This search fixes the biaxial strain in the (11-20) plane for which HfC (R3m) reaches a volume per atom of 15.324 Å³, give or take 0.030 Å³. Calculations: PBEsol, the unnamed code. The setup allows runs at -2.4, -1.2, 0, +1.2 and +2.4 % and at no other settings.

Starting point 0 %. Result: 15.427 Å³. So far the value is too high, and stretching a crystal usually gives it more volume. This points to -1.2 % as the next setting. It gives 15.316 Å³.

Done after two runs: -1.2 % yields 15.316 Å³, close enough to 15.324 Å³. An interpolation between the runs puts an exact 15.324 Å³ near -1.11 %.